Search over biaxial strain in the (110) plane for a chosen minimum direct gap of AlP (zinc blende)

Runs with G0W0@PBE in ABINIT 10.8.3 are used to find the biaxial strain in the (110) plane at which AlP (zinc blende) reaches a minimum direct gap of 3.98 eV. A deviation of up to 0.02 eV is accepted. These calculations start from structures relaxed with PBE. Calculations are available only at -1.2, 0, +1.2 and +2.4 %.

At +1.2 %, the first run gives 3.67 eV. The value so far is below the target. The direction of change is not yet known. A second run at -1.2 % gives 3.98 eV. This is within the tolerance. The search ends here.